Screening crystals that contain cadmium by band gap

Candidates from a set of 13 crystals that contain cadmium are calculated one at a time with TASK in GPAW 26.7.0, until one shows a band gap of 3.0 eV within 0.1 eV. The calculations start from structures relaxed with PBEsol.

The following table gives the mean atomic mass of each candidate, available before the search.

```
candidate,mean atomic mass (u)
CdHg2Te2S (Imm2),133.47
MgCdSeS (P3m1),61.94
BaCd2P2 (P-3m1),84.82
Cd3HgS4 (P3m1),83.26
Zn2Cd2SeS3 (P3m1),66.34
Cd2HgTe3 (I-4m2),134.70
CaCd2P2 (P-3m1),65.37
CdZnS2 (P-4m2),60.48
CdCO3 (R-3c),34.48
ZnBe3Cd2Te3Se3 (P31m),78.08
ZnCdSn2O6 (R3),51.12
Zn3CdS4 (P-43m),54.60
ZnBeCdTe3 (P3m1),94.93
```

We rely on earlier results for crystals that contain cadmium, in which a higher mean atomic mass mostly accompanies a smaller band gap, to select among the candidates.

A first calculation for ZnBeCdTe3 gives 2.5 eV. This is too low, so we turn to a crystal with a lower mean atomic mass: ZnBe3Cd2Te3Se3, with 78.08 u, gives 2.6 eV. Since the result is too low, the next candidate has a lower mean atomic mass. For Zn2Cd2SeS3 (66.34 u), we obtain 2.7 eV. Being below the target, this points to a crystal with a lower mean atomic mass, and CdZnS2, at 60.48 u, yields 3.0 eV. This crystal therefore matches the target of 3.0 eV, and the search stops after four runs.